For a set of 11 crystals of space group R-3m, a candidate with an effective hole mass of 4.146 mₑ, within 0.050 mₑ, was sought. The calculations were performed with CP2K 2026.2 and PBE, one candidate at a time. The atomic positions and cell parameters had been optimized with PBEsol before these calculations were performed. Values of the minimum direct gap are available from earlier calculations for all candidates and are collected in the following table.

| candidate | minimum direct gap (eV) |
|---|---|
| Zr4HfO10 | 3.90 |
| Mg6ZnSe7 | 1.42 |
| Mg6ZnO7 | 3.50 |
| Sc2InB2N5 | 1.14 |
| Cs3RbI2Br2 | 3.98 |
| SrPbF4 | 4.94 |
| ZrSn3S8 | 0.65 |
| Mg6ZnS7 | 2.28 |
| Hf2AgN3 | 2.00 |
| Sc2Ga2InN5 | 2.20 |
| Y4InN5 | 1.14 |

Candidates were selected with the help of earlier results for crystals of space group R-3m, which show that a larger minimum direct gap mostly coincides with a larger effective hole mass. The calculation for ZrSn3S8, chosen as the first candidate, yielded 0.889 mₑ. The result lay below the target. Accordingly, a candidate with a larger minimum direct gap was selected, namely SrPbF4 (4.94 eV), which gave 4.172 mₑ. Agreement within the tolerance was thereby obtained, and the search among the crystals was ended after two runs.